### Matching a chosen mean nearest-neighbour distance within a set of crystals of space group P3m1

We calculate the mean nearest-neighbour distance of 9 crystals of space group P3m1 with CHGNet 0.3.0 in the chgnet package, one candidate at a time, until one comes within 0.0200 Å of 2.4123 Å.

For every candidate the mean atomic mass is known in advance, as shown here.

```
candidate,mean atomic mass (u)
FeCoPt,103.3
Si2Ge9Sn,69.0
Mg2SeS,39.9
MgCdCo4O6,39.0
LaCeO3,65.4
GaInSb2,107.0
Al2AsP,40.0
SiC2,17.4
Ti2TaWN4,64.6
```

Earlier results for crystals of space group P3m1 show that those with a higher mean atomic mass mostly have a larger mean nearest-neighbour distance. This guides which candidate to try next.

Our first calculation is for MgCdCo4O6, with a result of 2.0064 Å. Too low, so we pick a candidate with a higher mean atomic mass. Si2Ge9Sn has 69.0 u and gives 2.4802 Å. From the last two results, a linear estimate gives a mean atomic mass of about 64.7 u. Ti2TaWN4, at 64.6 u, is the closest remaining candidate, and the calculation gives 2.1728 Å. The result is below the target. Next is LaCeO3, whose mean atomic mass is higher at 65.4 u, and it comes out at 2.3981 Å. That matches 2.4123 Å within the tolerance, so this crystal is the one, found after four runs.